The question here is which of 11 crystals that contain nitrogen has a Young's modulus of 371.53 GPa, within 8.00 GPa. The Young's modulus is calculated with PET-OMAD-S+D3(BJ) in UPET, for one candidate at a time.

For each of the candidates, the formation energy has been determined in previous calculations. The values are as follows.

\begin{tabular}{lr}
\hline
candidate & formation energy (eV/atom) \\
\hline
AlAgSi2N4 (I-4) & -0.97 \\
YAl4N5 (I4/m) & -1.40 \\
ScGa2In3N6 (C2/m) & -0.39 \\
Zn4SiGeSn2N8 (P1) & -0.41 \\
YSc2AlN4 (Cmme) & -1.79 \\
AlGa2N3 (P3m1) & -0.97 \\
ScAl2GaN4 (R-3m) & -1.34 \\
Y2Al2In3N7 (R3m) & -0.83 \\
Sn3N4 (I-43d) & 0.10 \\
Si3Ge2SnN8 (Pm) & -0.66 \\
ScInN2 (P4/mmm) & -1.02 \\
\hline
\end{tabular}

Earlier results for crystals that contain nitrogen show that those with a higher formation energy mostly have a lower Young's modulus. This guides the choice among the candidates.

For the first candidate, Y2Al2In3N7, the Young's modulus is found to be 258.30 GPa.

The value is below the target, and the next candidate is therefore YAl4N5, whose formation energy of −1.40 eV/atom is lower. Its result is 379.28 GPa.

The value lies within the tolerance, so this is the crystal the search was meant to find.